# Finding the strain along [0001] under uniaxial stress at which GdCo3B2 (P6/mmm) reaches a target uniaxial stress

The goal is a uniaxial stress of 3.0 GPa for GdCo3B2 (P6/mmm), within 0.6 GPa, by adjusting the strain along [0001] under uniaxial stress. The runs below were done with PBEsol in VASP 6.6.1. Only the following settings can be run: -3, -1.5, +1.5 and +3 %.

The first calculation is at −1.5 % and yields −3.5 GPa.

So far the result is too low, and because more stretching needs more tensile stress, the search moves to +3 %. That run gives 6.1 GPa.

Fitting a straight line to the last two runs gives roughly +1.5 %. Taking the nearest available setting, +1.5 %, the result is 3.1 GPa.

This result is close enough to 3.0 GPa, and the search ends after three runs.